Biaxial strain in the (001) plane required for a target band gap in Ba2HfTiO6 (P4mm)

At which biaxial strain in the (001) plane does the band gap of Ba2HfTiO6 (P4mm) come to 2.828 eV, to within 0.010 eV? Calculations with PBEsol+U in SIESTA are used to find out. All calculations used geometries relaxed beforehand with PBEsol. Only the settings -2.4, -1.2, 0, +1.2 and +2.4 % can be run.

The search starts at 0 %, with a result of 2.709 eV. The value lies below the target. To fix the direction, a further run at +1.2 % is made. It gives 2.655 eV. A straight line through the last two runs reaches the target at about -2.6 %. The nearest available setting is -2.4 %, which gives 2.823 eV. Result: -2.4 %, with 2.823 eV. The target of 2.828 eV is met after three runs.